# Finding a target surface energy within films with (11-20) faces

Task: among 12 films with (11-20) faces, find one with a surface energy of 1.979 J/m², within 0.060 J/m². The surface energy is calculated one candidate at a time with PET-MAD-S 1.6 in UPET. Known from earlier calculations, the mean nearest-neighbour distance values of the candidates are as follows.

```
candidate         crystal structure    film  mean nearest-neighbour distance (Å)
CoAgO2(11-20)                  R-3m   4.3 Å                               1.8982
InAuSn(11-20)                  R-3m   4.7 Å                               2.8083
WN(11-20)                   WC type   7.2 Å                               2.1237
ZnCdSe2(11-20)                 P3m1   6.2 Å                               2.4568
GaInTe2(11-20)                 R-3m   6.4 Å                               2.8233
ZnSnO3(11-20)                   R3c   5.4 Å                               1.9541
K2Be2AsP(11-20)               P-6m2   7.6 Å                               2.4195
CdS(11-20)                 wurtzite   4.1 Å                               2.4596
Al2GaAs2P(11-20)               P3m1   4.0 Å                               2.3471
In4AuIr(11-20)                 R-3m   4.6 Å                               2.6939
In2SbP(11-20)                  P3m1   6.7 Å                               2.6034
Na3YCl6(11-20)                  R-3  10.5 Å                               2.6310
```

The choice rests on earlier results for films with (11-20) faces. There, the surface energy is mostly lower where the mean nearest-neighbour distance is larger.

Starting with InAuSn(11-20) gives 0.611 J/m². The last result is below the target, so the search moves to a smaller mean nearest-neighbour distance. WN(11-20), with 2.1237 Å, gives 1.968 J/m². That matches 1.979 J/m² within the tolerance, so this is the crystal.